Volume per atom among crystals of three elements

Which of 12 crystals of three elements has a volume per atom of 11.46 Å³, within 0.80 Å³? The volume per atom is calculated with MACE-MPA-0 in MACE, one candidate at a time. The table below gives the known mean atomic mass of every candidate.

```
candidate	mean atomic mass (u)
Al12AgAu3 (Im-3m)	63.91
Ti2CuAu (P4mm)	89.06
Al2FeB6 (R-3m)	19.41
Cu3Ag3Sn2 (Pm)	93.96
Ga5P3N2 (Imm2)	46.96
MnCrB8 (C2/m)	19.34
Fe2NiPt (P4mm)	91.37
LiGaO2 (R3m)	27.17
LiGaTe2 (R3m)	82.97
HfTi2C3 (P-3m1)	51.71
YBi3Se4 (Pm-3m)	128.97
Ta2NbSb (Ama2)	144.14
```

The choice is guided by earlier results for crystals of three elements, in which a higher mean atomic mass mostly coincides with a larger volume per atom.

We start with Cu3Ag3Sn2, which gives 16.94 Å³.

The value is too high, so we turn to Al12AgAu3, whose mean atomic mass is lower at 63.91 u. Its result is 16.34 Å³.

Being above the target, this calls for a lower mean atomic mass. Ga5P3N2, at 46.96 u, gives 16.82 Å³.

Against the rule of thumb, the value for Ga5P3N2 departs from the target. The mean atomic mass is therefore only a partial guide, and the search continues. Being above the target, this calls for a lower mean atomic mass. MnCrB8, at 19.34 u, gives 7.46 Å³.

Joining the last two results by a straight line gives about 31.14 u as the mean atomic mass for the target. LiGaO2, with 27.17 u, is nearest among those left and gives 11.28 Å³.

This result lies within the tolerance, so this crystal is the one looked for.